### Search over strain along [0001] under uniaxial stress for a target density of Si4SnC5 (R3m)

Calculations with PBE in VASP were used to find the strain along [0001] under uniaxial stress giving Si4SnC5 (R3m) a density of 4.194 g/cm³, within 0.005 g/cm³. Runs were possible only at the following settings: -1.6, -0.8, 0, +0.8 and +1.6 %.

The first run, at 0 %, gave 4.166 g/cm³. The next setting, -1.6 %, was chosen on the side indicated by the fact that stretching a crystal usually lowers its density, as the value so far was too low. It gave 4.218 g/cm³. The last two runs, joined by a straight line, met the target near -0.86 %. The next run used -0.8 %, as near as was available, and gave 4.192 g/cm³. This was close enough to 4.194 g/cm³, and the search was closed after three runs.